The task is to identify, among 9 crystals of three elements, one with a longitudinal speed of sound of 2.72 km/s within 0.20 km/s. Calculations with PBEsol in Quantum ESPRESSO are carried out for one candidate at a time. The candidates and their mean nearest-neighbour distances, as known from earlier calculations, are summarised below.

```
candidate  structure  mean nearest-neighbour distance (Å)
LiNi3H4        Pm-3m                               1.8278
PbSb2O6        P-31m                               2.0733
LiTiO2        P4/mmm                               1.9713
Zr3TiH8       I4/mmm                               1.9734
K4I3Cl         Pm-3m                               3.4222
ZnBe3Se4       P-43m                               2.2614
NbAlIr2       P4/mmm                               2.6334
TlAgTe          Pnma                               2.9441
LaSnPb2       P4/mmm                               3.4165
```

Earlier results for crystals of three elements show that those with a larger mean nearest-neighbour distance mostly have a lower longitudinal speed of sound, and this guides the choice of candidates. The first candidate is LiNi3H4, whose longitudinal speed of sound comes out as 6.61 km/s. The result lies above the target. Accordingly, TlAgTe was selected, whose mean nearest-neighbour distance of 2.9441 Å is larger. Its calculation yielded 2.61 km/s. This crystal is therefore the one sought, and the search is concluded after two runs.